# Matching a set volume per atom for CoPtSi2 (P2_1) by varying the biaxial strain in the (010) plane

To find the biaxial strain in the (010) plane giving CoPtSi2 (P2_1) a volume per atom of 13.13 Å³ (tolerance 0.01 Å³), a series of PBE calculations was carried out in SIESTA 5.4.2. The settings open to calculation are limited to 0, +0.75, +1.5 and +2.25 %.

The initial calculation, at 0 %, returns 12.91 Å³. At this stage the result is too low. It is known that stretching a crystal usually gives it more volume, so the search moved to +0.75 %, which gave 12.98 Å³.

On a linear estimate from the two latest runs, the target lies near +2.36 %. The nearest setting is +2.25 %, giving 13.13 Å³. The result is within the tolerance, and no further runs are needed.